Task: among 12 crystals of space group R32 that contain oxygen, find one with a minimum direct gap of 3.46 eV, within 0.20 eV. I compute one candidate at a time, using LDA in GPAW. The structures were relaxed beforehand with PBE. The mean atomic mass is known in advance for all candidates:

| candidate | mean atomic mass (u) |
|---|---|
| ZnSiO3 | 28 |
| ScAlO3 | 24 |
| CsBe2BO3F2 | 28 |
| HfAl2PbO6 | 54 |
| TiAl2PbO6 | 41 |
| BaZrAl2O6 | 38 |
| LuAlO3 | 50 |
| ZrAl2PbO6 | 45 |
| BaSc2TiO6 | 37 |
| RbBe2BO3F2 | 22 |
| LaSc2BO6 | 34 |
| ZnSnO3 | 46 |

Earlier results for crystals of space group R32 that contain oxygen show that those with a higher mean atomic mass mostly have a smaller minimum direct gap. I use this to choose candidates.

1. First candidate: ScAlO3. Result: 4.33 eV.
2. That is above the target. Next is ZnSiO3, with a higher mean atomic mass of 28 u. Result: 3.37 eV.

That is the crystal sought. I needed two runs to find it.